In this protocol the defect formation energy of 12 point defects in crystals that contain nitrogen is calculated one crystal after the other with r2SCAN in the unnamed code until one of them reaches 3.8 eV within 0.1 eV.

Values of the outward shift of the neighbours from earlier calculations are available for all candidates and are listed below.

| candidate | crystal structure | defect | mean outward shift of neighbours (Å) |
|---|---|---|---|
| In4SbPN2 | Cm | P vacancy, cell of 31 atoms | -0.285 |
| Ti3CN2 | P-3m1 | Ti vacancy (next to 6 N), cell of 23 atoms | 0.087 |
| HfTaNb4N6 | Amm2 | N vacancy (next to 1 Hf, 3 Nb and 2 Ta), cell of 23 atoms | 0.006 |
| ScGaN2 | P-4m2 | Ga vacancy, cell of 31 atoms | 0.363 |
| HfNbCN | R3m | Hf vacancy, cell of 27 atoms | 0.079 |
| Y2Sc2InN5 | C2/m | Y-on-Sc antisite, cell of 30 atoms | 0.069 |
| Ti2InN | P6_3/mmc | In-on-Ti antisite, cell of 32 atoms | 0.104 |
| HfTi4N5 | R-3m | Ti vacancy (site 1 of 2), cell of 39 atoms | 0.083 |
| ZrTa2Nb3N6 | Cm | N vacancy (next to 3 Nb and 3 Ta), cell of 35 atoms | -0.007 |
| Ga4P3N | P-4m2 | P vacancy (site 1 of 2), cell of 31 atoms | -0.111 |
| Ga6As3P2N | Cm | Ga vacancy (site 2 of 6), cell of 35 atoms | 0.367 |
| HfMoCN | P3m1 | Hf vacancy, cell of 35 atoms | 0.085 |

The choice of candidate follows a trend seen in earlier results for point defects in crystals that contain nitrogen: where the outward shift of the neighbours is larger, the defect formation energy is mostly higher as well.

For the Ga vacancy in Ga6As3P2N, with which the search opens, the result is 4.2 eV. To bring the value down toward the target, a crystal with a smaller outward shift of the neighbours is chosen next: the Ga vacancy in ScGaN2, at 0.363 Å, which gives 7.1 eV. Contrary to the guiding rule, the Ga vacancy in ScGaN2 moved the result away from the target, indicating that more than the outward shift of the neighbours is involved. We continue with the remaining candidates. Because the last result is too high, we move to the Y-on-Sc antisite in Y2Sc2InN5, whose outward shift of the neighbours of 0.069 Å is smaller. The calculation yields 0.5 eV. The result is below the target, so we continue with the Ti vacancy in Ti3CN2, a candidate with a larger outward shift of the neighbours (0.087 Å), and obtain 4.1 eV. Since the result lies above the target, we turn to a crystal with a smaller outward shift of the neighbours, namely the Hf vacancy in HfNbCN at 0.079 Å. It gives 3.8 eV. This lies within the tolerance around the target of 3.8 eV, so this crystal is the one sought, found after five runs.